Screening films with (110) faces by their maximum atomic spin moment

This section shows how to search a set of 8 films with (110) faces for a maximum atomic spin moment of 2.64 μB, within 0.05 μB. The maximum atomic spin moment of each candidate is calculated in turn with PW91 in FLEUR. The crystal structures used here had previously been relaxed with PBE. The following table gives the density of states near the Fermi level for every candidate. These values were obtained in earlier calculations.

<table>
<tr><th>candidate</th><th>crystal structure</th><th>film</th><th>DOS within 0.2 eV of the Fermi level (states/eV per atom)</th></tr>
<tr><td>Al2Fe3Ni5(110)</td><td>–</td><td>9 Å, Al at the surface</td><td>0.8</td></tr>
<tr><td>Mn2Fe3Ni5(110)</td><td>–</td><td>9 Å, Mn at the surface</td><td>0.8</td></tr>
<tr><td>MnZnPd2(110)</td><td>Pmmm</td><td>9.0 Å</td><td>0.4</td></tr>
<tr><td>MnNi(110)</td><td>P4/mmm</td><td>6.2 Å</td><td>0.7</td></tr>
<tr><td>AlFeRh2(110)</td><td>–</td><td>8 Å, Fe at the surface</td><td>0.7</td></tr>
<tr><td>Fe3Si(110)</td><td>Fm-3m</td><td>7.9 Å</td><td>0.9</td></tr>
<tr><td>MnInNi2(110)</td><td>Heusler</td><td>8.6 Å</td><td>0.7</td></tr>
<tr><td>FeNi(110)</td><td>–</td><td>9 Å, Fe at the surface</td><td>0.9</td></tr>
</table>

Within films with (110) faces, earlier results show that the maximum atomic spin moment is mostly smaller when the density of states near the Fermi level is higher. This observation guides the choice that follows.

To begin with, we calculate AlFeRh2(110) and find a maximum atomic spin moment of 3.22 μB. Since the value is too high, the next candidate should have a higher density of states near the Fermi level. We take Fe3Si(110) (0.9 states/eV per atom) and find 2.63 μB. Its value matches the target of 2.64 μB within the tolerance, so this crystal is the one we sought.